Question: which of the 13 crystals of space group Cm has a mean nearest-neighbour distance of 2.002 Å, within 0.040 Å? The mean nearest-neighbour distance is calculated with PET-OMAD-S in UPET 0.3.1, one candidate at a time. The mean atomic mass of each candidate is already known:

| candidate | mean atomic mass (u) |
|---|---|
| Ge2Sb2Te5 | 114.09 |
| Sn4Se3S5 | 72.67 |
| Si5GeSnPb | 67.37 |
| Pb6Se5S | 139.18 |
| YScGa4N6 | 41.40 |
| GaB5P6 | 25.80 |
| Si2Ge2SnC | 55.36 |
| Y2AlBN4 | 33.95 |
| Sc3AlGaIn3N8 | 43.01 |
| TaW2Si3 | 105.48 |
| Ge2Sn2C | 78.94 |
| Bi2Sb2P3Cl3 | 86.08 |
| Al7GaN8 | 23.17 |

Among crystals of space group Cm, a higher mean atomic mass has mostly gone with a larger mean nearest-neighbour distance in earlier results. The choice of candidate follows this trend.

Run 1, Sc3AlGaIn3N8: 2.185 Å. The result exceeds the target. Next: GaB5P6, whose mean atomic mass is lower (25.80 u). Result: 1.985 Å. The target is 2.002 Å, and this crystal meets it. Total: two runs.